Suppose we need an effective electron mass of 0.554 mₑ, within 0.020 mₑ, and have 9 crystals that contain gallium to choose from. Using PW91 in VASP 6.6.1, we calculate the effective electron mass of one candidate after another.

From earlier calculations we already know the minimum direct gap for each candidate:

| candidate | minimum direct gap (eV) |
|---|---|
| Sc2GaInO6 (R3) | 3.098 |
| SrLi3GaTe4 (P-43m) | 0.707 |
| Ga2InAsP2 (P3m1) | 0.370 |
| Cs2Ga2SO3 (R-3m) | 1.918 |
| GaN (zinc blende) | 1.560 |
| GaAlN2 (P-4m2) | 2.678 |
| AlGa2P2N (Imm2) | 0.377 |
| AlGa2As3 (I-4m2) | 0.628 |
| Sc2AlGaO6 (P-6m2) | 3.197 |

Among crystals that contain gallium, a larger minimum direct gap mostly goes with a larger effective electron mass, according to earlier results. This helps us choose.

We start with Sc2GaInO6. Its effective electron mass comes out as 0.429 mₑ.

The result is below the target, so we move to a larger minimum direct gap. The crystal Sc2AlGaO6, at 3.197 eV, gives 0.552 mₑ.

This crystal meets the target within the tolerance, and the search ends after two runs.